Among 15 crystals of three elements, find one with a formation energy of -1.54 eV/atom (tolerance 0.10 eV/atom). Calculations: PBE+U in VASP 6.6.1, one candidate per run. Known mean atomic mass of each candidate:

| candidate | structure | mean atomic mass (u) |
|---|---|---|
| MnI2O7 | Cmcm | 42.1 |
| GdMnSi2 | I4_1/amd | 67.1 |
| Gd2Cr15Fe2 | R-3m | 63.5 |
| Mn4PdO5 | P2/m | 40.6 |
| Mn2Se3O8 | C2/c | 36.5 |
| Gd2Zn3Au6 | R-3c | 153.9 |
| SrEu9Si6 | I4/m | 101.5 |
| BaVO3 | P1 | 47.3 |
| AlCo2O4 | Imma | 29.8 |
| EuIr3Pb6 | Cmcm | 197.2 |
| GdCo12Si6 | R-3m | 54.4 |
| InCo7O12 | Im-3 | 36.0 |
| EuY2O4 | spinel | 56.3 |
| GdPtSn3 | Pm-3m | 141.7 |
| CrCu2F6 | P4_2/mnm | 32.6 |

Going by past results for crystals of three elements, those with a higher mean atomic mass mostly show a higher formation energy, and the candidate is chosen accordingly.

1. GdPtSn3 goes first and gives a formation energy of -0.38 eV/atom.
2. Since the value is too high, the next candidate is SrEu9Si6, whose mean atomic mass is lower (101.5 u). Result: -0.43 eV/atom.
3. Too high. A lower mean atomic mass should help, so GdCo12Si6 (54.4 u) comes next and yields -0.36 eV/atom.
4. GdCo12Si6 breaks the rule of thumb and moves away from the target. The mean atomic mass isn't everything. Since the value is too high, the next candidate is AlCo2O4, whose mean atomic mass is lower (29.8 u). Result: -2.14 eV/atom.
5. A straight line through the last two results puts the target at a mean atomic mass of about 38.1 u. Closest among those left is Mn2Se3O8 (36.5 u), which gives -1.55 eV/atom.

Mn2Se3O8 does it, with -1.55 eV/atom against the target of -1.54 eV/atom. Total: five runs.